# Crystals of space group Cm screened for minimum direct gap

The search looks among 15 crystals of space group Cm for one with a minimum direct gap of 1.993 eV ± 0.100 eV. Candidates are calculated one by one with LAK in VASP. Crystal structures were taken from earlier PBEsol relaxations.

The mean atomic mass of each candidate, known beforehand, is listed here.

| candidate | mean atomic mass (u) |
|---|---|
| Si3Ge3PbC | 65 |
| Li7AgO4 | 18 |
| GaIn2Sb3 | 111 |
| Si5Ge5PbC | 60 |
| Hf4TeSe7 | 116 |
| Cs2IBrO6 | 57 |
| Sc3AlGa2N6 | 32 |
| In2Sb2Te3S3 | 95 |
| Ta2BiPSe4O4 | 82 |
| Rb2Ge2I3Br3 | 94 |
| Mg3Cd4Te6Se | 98 |
| Ge4Sn2Te3Se3 | 96 |
| Al2GaInO6 | 33 |
| ScAl4GaN6 | 26 |
| Ge2SnTe2Se | 100 |

Earlier results show a trend for crystals of space group Cm. Those whose mean atomic mass is higher mostly have a smaller minimum direct gap, and this guides the selection.

The first candidate is Al2GaInO6, with a minimum direct gap of 4.056 eV.

The result exceeds the target. Moving to a higher mean atomic mass, we take Ta2BiPSe4O4 (82 u), which gives 2.053 eV.

This value matches the target of 1.993 eV within the tolerance, so the search ends with this crystal.